For HfTa3C4 (Pm-3m), a lattice parameter a of 4.4697 Å is wanted, within 0.0020 Å. The pressure that gives it is found from r2SCAN calculations in VASP 6.6.1. Available settings: 0, 2.5, 5 and 7.5 GPa. No other settings can be run.

The starting point is 0 GPa. There, 4.5030 Å is found. The present value is too high. The side to search is set by a known relation: pressure usually shortens the lattice parameters. Accordingly 2.5 GPa is used. It yields 4.4914 Å. A straight line through the last two results points to about 7.2 GPa. The closest available setting, 7.5 GPa, gives 4.4693 Å. The target of 4.4697 Å is therefore reached within the tolerance. The search stops here.

A summary of every run is given in the following table, in the order of calculation.

```
pressure (GPa)   a (Å)
0               4.5030
2.5             4.4914
7.5             4.4693
```